This search determines the biaxial strain in the (001) plane that brings the band gap of NaBF4 (Cmcm) to 9.99 eV (tolerance 0.01 eV). Each run is an HSE06@PBE calculation in GPAW. Lattice parameters and atomic positions were fixed at the values from a PBE relaxation. Runs are available only at -1, 0, +1 and +2 %.

The first run, at 0 %, gives 10.11 eV. Too high, but one run gives no direction. A second run at −1 % yields 10.18 eV.

The last two results, joined by a straight line, point to about +1.7 %. We run the nearest available setting, +2 %, and obtain 9.99 eV. This meets the target of 9.99 eV within the allowed deviation. No further runs are needed.